For Bi2TeO6 (Cmce), I look for the pressure at which the median optical transition energy comes to 8.98 eV, within 0.02 eV, using r2SCAN (shifted to the DD-r2SCANH gap) in VASP. I can run the calculations at 0, 3, 6 and 9 GPa and at no other settings.

I start at 3 GPa and get 8.86 eV. That falls short of the target, but one run alone does not show which way to go. At 9 GPa I get 9.08 eV. A straight line through the last two runs reaches the target at about 6.3 GPa. The nearest setting available is 6 GPa, and it gives 8.98 eV. This meets the target 8.98 eV within the tolerance, so no further runs are needed.

You can find every run from above in this table, kept in the order in which I made them.

| pressure (GPa) | median optical transition energy (eV) |
|---|---|
| 3 | 8.86 |
| 9 | 9.08 |
| 6 | 8.98 |